Share of N replaced by B as a handle on the lattice parameter c of Hf3CN2 (P-3m1)

For Hf3CN2 (P-3m1), we want the share of N replaced by B that gives a lattice parameter c of 7.843 Å within 0.004 Å. Calculations with PBEsol in VASP settle this. Runs are possible only at the following settings: 0, 5.56, 12.5 and 25 %.

Our first run is at 25 %. It yields 7.960 Å. Starting from an extreme setting gave a value that is too high. That leaves settings on one side only, and the next run, with 5.56 %, gives 7.857 Å. The step helped but did not go far enough. At 0 %, further along, the result is 7.835 Å. The search stops without a setting that hits 7.843 Å within the tolerance. The results for the neighbouring settings 0 % and 5.56 % bracket the target, and 0 % is the closer of the two, at 7.835 Å. A linear estimate places the target at roughly 2.0 %.